Finding the biaxial strain in the (11-20) plane that gives Al2O3 (R-3c) a target mean nearest-neighbour distance

For Al2O3 (R-3c), the biaxial strain in the (11-20) plane is varied until the mean nearest-neighbour distance reaches 1.850 Å within 0.001 Å. All runs use OFR2 in VASP. The set of permitted settings is limited to -0.75, 0, +0.75 and +1.5 %.

The search starts at 0 %, where the result is 1.860 Å.

It is known that stretching a crystal usually moves its atoms apart. As the value so far is too high, -0.75 % is the appropriate next setting. It yields 1.850 Å. The result matches the target 1.850 Å within the tolerance, so no further runs are needed.